We search for the pressure that sets the minimum direct gap of TiAl2PbO6 (I-42m) to 1.635 eV within 0.030 eV. Each run uses GLLB-SC in GPAW. We used structures relaxed previously with PBE. Calculations are available only at 0, 5, 10, 15 and 20 GPa.

Our first run uses 15 GPa and returns 1.723 eV.

This is above the target. We probe a second setting, 5 GPa, to find the trend. The result is 1.975 eV.

A straight line through the last two runs reaches the target near 18.5 GPa. The nearest available setting is 20 GPa. It gives 1.617 eV.

This agrees with the target within the tolerance, and the search ends.